At which biaxial strain in the (001) plane does GaN (zinc blende) have a band gap of 1.806 eV, within 0.010 eV? Calculations with PBE in FLEUR provide the answer. The geometries entering these calculations come from an earlier relaxation with PBEsol. The calculations can only be run at the following settings: -2.4, -1.2, 0, +1.2 and +2.4 %.

The search begins at +1.2 %, where the value is 1.635 eV. This value lies below the target. One run alone does not tell us in which direction to go, so we try 0 % next and obtain 1.780 eV. We continue in the same direction to -1.2 %, since the last step did not go far enough, and obtain 1.810 eV. With this value inside the tolerance, the search is complete after three runs.